**Finding the biaxial strain in the (0001) plane at which CdZnS2 (P3m1) reaches a target mean nearest-neighbour distance**

At which biaxial strain in the (0001) plane does the mean nearest-neighbour distance of CdZnS2 (P3m1) come to 2.4272 Å, within 0.0009 Å? This was determined from PET-OMat-S calculations in UPET 0.3.1. Only the settings 0, +1, +2 and +3 % are accessible in the present set of runs.

At +2 %, the initial calculation yields 2.4400 Å. At this stage the result was too high. It is known that stretching a crystal usually moves its atoms apart, so +1 % was chosen next, giving 2.4338 Å. Linear estimation from the last two results places the target near −0.1 %, so we ran 0 %, which yields 2.4275 Å. Since this result is within the tolerance, no further runs were needed. In total, the search took three runs.